### BaSrZr2O6 (Pmm2): setting the band gap by biaxial strain in the (001) plane

For BaSrZr2O6 (Pmm2), the band gap depends on biaxial strain in the (001) plane. Which value gives 4.02 eV, within 0.01 eV? LAK calculations in VASP decide. Before these calculations, the crystal structures had been relaxed with another method, r2SCAN. Each run must use one of the listed settings. These are -1.5, -0.75, 0, +0.75 and +1.5 %.

At 0 %, the first run gives 3.95 eV.

Below target. To learn which way to move, a second run is made at -1.5 %. It gives 4.10 eV.

By a straight line through the last two points, the target lies at about -0.70 %. The run at -0.75 %, the nearest setting, gives 4.02 eV.

It meets the tolerance. In total the search took three runs.